Among 12 crystals that contain niobium, we look for one with a Debye temperature of 349.17 K within 10.00 K. The Debye temperature is calculated for one candidate at a time with LDA in GPAW 26.7.0.

We list the mean nearest-neighbour distance of the candidates in the table below. The values are taken from earlier calculations.

| candidate | mean nearest-neighbour distance (Å) |
|---|---|
| KNbO2 (P6_3/mmc) | 2.228 |
| BaSrNbAlO6 (F-43m) | 2.094 |
| Ta3Nb (P4/mmm) | 2.815 |
| HfNb3C4 (Pm-3m) | 2.227 |
| NbSiC2 (P-4m2) | 1.948 |
| NbRhIr2 (P4/mmm) | 2.716 |
| NbW2 (I4/mmm) | 2.723 |
| Nb7Au (Im-3m) | 2.799 |
| NbCo2Rh (P4/mmm) | 2.576 |
| NbAg3S4 (P-43m) | 2.378 |
| NbAs (I4_1md) | 2.586 |
| NbAlCu2 (Heusler) | 2.592 |

Earlier results for crystals that contain niobium show that those with a larger mean nearest-neighbour distance mostly have a lower Debye temperature. This guides the choice among the candidates. Candidate 1 is KNbO2. Its Debye temperature is 623.62 K. This result is too high, so the next candidate should have a larger mean nearest-neighbour distance. It is NbRhIr2, with a mean nearest-neighbour distance of 2.716 Å, and gives 479.41 K. The result is above the target. A larger mean nearest-neighbour distance is chosen next: Ta3Nb, with 2.815 Å, which gives 258.86 K. The last two results, joined by a straight line, point to a mean nearest-neighbour distance of about 2.774 Å. Nb7Au is nearest among those left (2.799 Å) and gives 349.81 K. This value is within the tolerance. The search ends with this crystal, after four runs.